Using VASP with PBEsol, we search for the pressure at which the mean nearest-neighbour distance of Na2SnPbI6 (P4/mmm) equals 3.314 Å within 0.010 Å. Calculations can only be run at the following settings: 0, 1.5, 3 and 6 GPa.

At 6 GPa, the first calculation gives 3.090 Å.

At this stage the value is too low. We know that pressure usually brings the atoms closer together, so we move to 1.5 GPa and obtain 3.240 Å.

From a straight line through the two most recent points, the target lies near −0.7 GPa. At 0 GPa, the nearest available setting, the result is 3.319 Å.

This result is close enough to the target, so no further runs are needed.